# Tuning the band gap of BN (Fmm2) by biaxial strain in the (010) plane

The question here concerns BN (Fmm2): for what biaxial strain in the (010) plane is its band gap equal to 3.30 eV, within 0.02 eV? I address it with rev-vdW-DF2, as implemented in Quantum ESPRESSO 7.5. The available data are limited to the settings -3, -1.5, 0, +1.5 and +3 %.

At 0 %, the starting point, the result is 3.40 eV. The value is above the target, and a single run does not show which way to go. A second calculation at -1.5 % gives 3.49 eV. A linear estimate from the last two results places the target near +1.7 %. I therefore ran at +1.5 %, the closest setting available, which gives 3.31 eV. This lies within the tolerance of the target, so I end the search here, after three runs.